### ScGa3O6 (Cm) and biaxial strain in the (001) plane: a step-by-step search for a wanted mean nearest-neighbour distance

Our question is at what biaxial strain in the (001) plane the mean nearest-neighbour distance of ScGa3O6 (Cm) reaches 1.845 Å, allowing a tolerance of 0.001 Å. To answer it, we run calculations with GFN1-xTB in tblite. Only -3.6, -2.4, -1.2 and 0 % are available as settings for the runs, and any answer must be chosen from among them.

At 0 %, the starting point of the search, the result is 1.851 Å. Because the current value is too high, we need to push it the other way. Here a basic physical fact helps: stretching a crystal usually moves its atoms apart. Following it, we choose -2.4 % and obtain 1.839 Å. Using a straight line through the last two points, we estimate that the target lies at about -1.2 %. The run at -1.2 %, the nearest available setting, yields 1.845 Å. With 1.845 Å at -1.2 %, we have reached the target of 1.845 Å. The search took three runs.